**Searching over biaxial strain in the (001) plane for a target band gap in MgF2 (rutile)**

For MgF2 (rutile) I wanted the biaxial strain in the (001) plane at which the band gap reaches 6.99 eV, within 0.01 eV. I searched for it with PBEsol calculations in Elk. Runs can be done at -1, -0.5, 0, +0.5 and +1 % and at no other setting.

I started at 0 %, which gave 6.92 eV. The value is too low, and one run alone does not show the direction. A second run at +1 % gave 6.85 eV.

A linear estimate from the last two runs points to about −1.00 %. I used −1 %, the closest available setting, and it gave 6.99 eV. Since this lies within the tolerance, no further runs were needed. The search took three runs in total.